Runs with PBEsol in the unnamed plane-wave code were made to find the pressure at which ZrSi2O6 (C222) had a mean nearest-neighbour distance of 1.6326 Å, within 0.0010 Å. Only the settings 0, 2, 4 and 8 GPa were available for the runs.

At 4 GPa, the first run gave 1.6445 Å. The current value was too high, and pressure usually brings the atoms closer together. Accordingly, 8 GPa was chosen as the next setting. Its run gave 1.6327 Å. The tolerance was met at this point, and the search ended.